### Data for TiSiO4 (P2): volume per atom against biaxial strain in the (001) plane

At which biaxial strain in the (001) plane does the volume per atom of TiSiO4 (P2) reach 17.210 Å³, within 0.030 Å³? This is determined by calculations with PBE in VASP 6.6.1. No settings other than 0, +1.2, +2.4 and +3.6 % were considered in the calculations.

The search is started at 0 %, where 16.724 Å³ is obtained.
The next run used +2.4 %, which gave 17.209 Å³. This setting was chosen on the side indicated by physics, since stretching a crystal usually gives it more volume and the preceding value was too low.
The deviation from the target is within the tolerance. The search was therefore closed.